# Which of the sheets that contain tellurium has the wanted interlayer binding energy?

Using PET-OMat-S+D3(BJ) in UPET, I calculate the interlayer binding energy of one candidate at a time until one of 13 sheets that contain tellurium reaches 0.290 J/m², within 0.010 J/m². The table shows the layer spacing of the candidates, taken from earlier calculations.

| candidate | form | layer spacing (Å) |
|---|---|---|
| MoTeS | parallel, Te over a hollow | 6.3466 |
| Sb2Te2Se | turned 180°, Se over Te | 10.7811 |
| WTeS | parallel, S over Te | 7.0432 |
| InTe | parallel, Te over a hollow | 8.6726 |
| InSbTeSe2 | parallel, Te over Se | 10.3641 |
| MnBi2Te4 | parallel, Te over a deeper Te | 13.4482 |
| WTeSe | turned 180°, Te over W | 6.6627 |
| Bi2Te3 | parallel, Te over Te | 11.2654 |
| Bi2TeSe2 | parallel, Se over Te | 9.7856 |
| ZnSnTe2 | parallel, Te over Zn | 8.1801 |
| BiAsTeSe2 | parallel, Te over Se | 10.4912 |
| Al2TeSe | turned 180°, Se over a hollow | 8.2359 |
| BiSbTeSe2 | parallel, Se over Te | 9.6574 |

Among sheets that contain tellurium, a larger layer spacing mostly goes with a lower interlayer binding energy, as earlier results show. This tells me which candidate to try.

I begin the search with Bi2TeSe2 and obtain an interlayer binding energy of 0.340 J/m². That is too high, so I turn to a crystal with a larger layer spacing: BiAsTeSe2, whose layer spacing is 10.4912 Å. It gives 0.216 J/m². A straight line through the last two results puts the target at a layer spacing of about 10.0701 Å. Of the crystals left, InSbTeSe2 comes nearest, with 10.3641 Å, and it gives 0.241 J/m². Here the search comes to an end with no crystal found. Everything I have computed, read together with the rule I followed, points to a layer spacing between 9.7856 Å and 10.3641 Å. None of the candidates I have left untried lies there. The closest value came from InSbTeSe2, with 0.241 J/m².